Picking a crystal with a given minimum optical phonon frequency from crystals of two elements

We are looking for a crystal among 10 crystals of two elements with a minimum optical phonon frequency of 36 cm⁻¹, give or take 4 cm⁻¹. Each candidate is calculated in turn with SevenNet-l3i5+D3(BJ) in SevenNet. Earlier calculations give the volume per atom for each candidate:

| candidate | structure | volume per atom (Å³) |
|---|---|---|
| GaAs | wurtzite | 22.9 |
| K3Bi | Fm-3m | 38.9 |
| Sn3N4 | P6_3/m | 17.0 |
| GaP | wurtzite | 20.2 |
| CdTe | wurtzite | 34.8 |
| Ge3As4 | I-43d | 21.8 |
| InTe | R3m | 34.9 |
| Sc2O3 | R3m | 12.3 |
| GaSe | R3m | 24.5 |
| GeO2 | P3_121 | 13.8 |

Among crystals of two elements, a larger volume per atom has mostly gone together with a lower minimum optical phonon frequency in earlier results, which helps guide the choice here.

Starting with GaP, we get 81 cm⁻¹.

Too high, so the next candidate should have a larger volume per atom. We take CdTe (34.8 Å³) and get 22 cm⁻¹.

To bring the value up, we choose a crystal with a smaller volume per atom, namely GaAs (22.9 Å³). The result is 59 cm⁻¹.

To bring the value down, we choose a crystal with a larger volume per atom, namely GaSe (24.5 Å³). The result is 46 cm⁻¹.

After four runs, the search ends without a hit. The results and the search rule point to a volume per atom between 24.5 Å³ and 34.8 Å³ for the crystal we are after, and no candidate left on the list sits there. Closest result: GaSe, with 46 cm⁻¹.